For Mg (hcp), the pressure that gives a mean nearest-neighbour distance of 3.033 Å, within 0.008 Å, is sought here with RPBE in SIESTA 5.4.2. The accessible settings are limited to 0, 2, 4, 6 and 8 GPa, and no intermediate values can be run.

The search starts at 0 GPa, which gives 3.194 Å. Because pressure usually brings the atoms closer together, a value that is too high indicates which side to search next. The choice is 2 GPa, giving 3.144 Å. A straight line through the last two runs reaches the target at about 6.4 GPa. The nearest available setting is 6 GPa, which gives 3.064 Å. Next, a linear estimate through the last two runs gives about 7.6 GPa, so the run is made at 8 GPa, the nearest available. It gives 3.035 Å. That result lies within the tolerance, so the search stops here after four runs.